This section searches 13 single layers for one with an in-plane Young's modulus of 45.5 N/m, within 2.0 N/m, calculating one candidate at a time with PET-OMAD-S in UPET. Earlier calculations give the following values of mean nearest-neighbour distance for the candidates.

```json
[
  {"candidate": "Hf3SeS5", "mean nearest-neighbour distance (Å)": 2.537},
  {"candidate": "GaTlSeS", "mean nearest-neighbour distance (Å)": 2.528},
  {"candidate": "ZrTiSnSe6", "mean nearest-neighbour distance (Å)": 2.590},
  {"candidate": "HfTe2", "mean nearest-neighbour distance (Å)": 2.866},
  {"candidate": "SnI2", "mean nearest-neighbour distance (Å)": 3.159},
  {"candidate": "GaIn3Te2SeS", "mean nearest-neighbour distance (Å)": 2.576},
  {"candidate": "ScSnSbSe4", "mean nearest-neighbour distance (Å)": 2.782},
  {"candidate": "BiSbTe3", "mean nearest-neighbour distance (Å)": 3.039},
  {"candidate": "Pb2BrN", "mean nearest-neighbour distance (Å)": 2.448},
  {"candidate": "AlBN2", "mean nearest-neighbour distance (Å)": 1.535},
  {"candidate": "SbAsTe2Se", "mean nearest-neighbour distance (Å)": 2.866},
  {"candidate": "Ge2BrN", "mean nearest-neighbour distance (Å)": 2.165},
  {"candidate": "Cd2PbBr6", "mean nearest-neighbour distance (Å)": 2.807}
]
```

For single layers, earlier results point to a trend: a larger mean nearest-neighbour distance mostly comes with a lower in-plane Young's modulus. The choice of candidates follows it.

Starting with Cd2PbBr6, the calculation gives 19.7 N/m. Since the result is too low, the next candidate has a smaller mean nearest-neighbour distance. GaTlSeS, with 2.528 Å, gives 53.1 N/m. From a linear estimate through the last two results, the target lies near a mean nearest-neighbour distance of 2.591 Å. The closest remaining candidate is ZrTiSnSe6, at 2.590 Å, which gives 46.9 N/m. That is close enough to 45.5 N/m, so the search stops after three runs.